Which biaxial strain in the (001) plane gives CuO (P4_2/mmc) a density of 5.900 g/cm³, within 0.010 g/cm³, is determined here by calculations with MACE-MPA-0 in MACE. Runs could be performed at 0, +1, +2 and +3 % and at no other settings.

A first calculation at +3 % gives 5.677 g/cm³.

The value so far was too low. Since stretching a crystal usually lowers its density, the next run moved to +2 %, which gave 5.751 g/cm³.

By a linear estimate from the last two runs, the target lies at about 0.0 %. At 0 %, the nearest setting available, the value is 5.903 g/cm³.

Since this is within the tolerance of the target value, the search was complete after three runs.